Here the question is which of 16 crystals that contain antimony reaches a density of 4.419 g/cm³, within 0.200 g/cm³. We answer it by calculating one candidate after another with PBEsol in VASP 6.6.1.

Each candidate's mean atomic mass is known in advance, as the following table shows.

| candidate | structure | mean atomic mass (u) |
|---|---|---|
| Cu3SbTeS3 | Cm | 67 |
| Al2In3BSb3P3 | P31m | 72 |
| MnSb | zinc blende | 88 |
| Al3GaSb4 | Cc | 80 |
| AlIn2Sb2P | I-4m2 | 89 |
| ReMoSbS2 | Pm | 94 |
| GaIn4Sb2P3 | Cm | 87 |
| AlIn2BSb4 | Cm | 94 |
| GaIn3SbP3 | Pmm2 | 79 |
| AlIn5SbAs3P2 | Cm | 84 |
| Li4Zn4SbP3 | P-43m | 42 |
| La4Sb3P | Pm-3m | 119 |
| CsMgSb | P4/nmm | 93 |
| Au10SbAs | R32 | 181 |
| Y2V2AlSb | Amm2 | 71 |
| In2Ag2SnSb | P-4m2 | 114 |

The search draws on a trend among crystals that contain antimony: in earlier results, those with a higher mean atomic mass mostly show a higher density. We begin with In2Ag2SnSb and obtain 7.767 g/cm³. Too high, so we pick a crystal with a lower mean atomic mass. The choice is Al3GaSb4, at 80 u, which gives 4.539 g/cm³. This crystal is the one the search looks for, so the search ends.